# Finding a wanted ionisation energy within films that contain nitrogen

Among 11 films that contain nitrogen, one with an ionisation energy of 3.88 eV, within 0.10 eV, was sought. Candidates were calculated one after another with PBEsol in ABINIT. For reference, the candidates' band gaps from earlier calculations were as follows.

```
candidate	crystal structure	film	band gap (eV)
Sc4InN5(001)	I4/m	6.8 Å	1.154
Si3N4(0001)	P6_3/m	7.3 Å	1.908
AlN(001)	rock salt	4.0 Å	3.043
ScN(11-20)	P6_3/mmc	5.5 Å	1.046
Ge2SiN4(010)	P2_1/m	7.6 Å	0.958
AlBN2(010)	Cm	4.1 Å	1.254
Li3N(10-10)	P6/mmm	15.6 Å	0.923
TiSiN2O(010)	Cc	8.7 Å	1.763
GaAl3N4(010)	Cm	6.3 Å	2.540
YSc2In2N5(010)	Immm	9.3 Å	1.375
ScInN2(001)	I4_1/amd	9.1 Å	0.264
```

The choice of candidates followed a trend seen in earlier results for films that contain nitrogen: where the band gap was larger, the ionisation energy was mostly higher as well.

The first calculation, for AlN(001), returned 5.03 eV.

The result lay above the target. The next candidate, Si3N4(0001), had a smaller band gap (1.908 eV) and gave 5.82 eV.

Against expectation, Si3N4(0001) moved the result away from the target, showing that the band gap did not account for everything. The search continued. Since the value exceeded the target, ScInN2(001) was chosen for its smaller band gap of 0.264 eV. Its result was 3.88 eV.

This crystal met the target, so the search stopped here.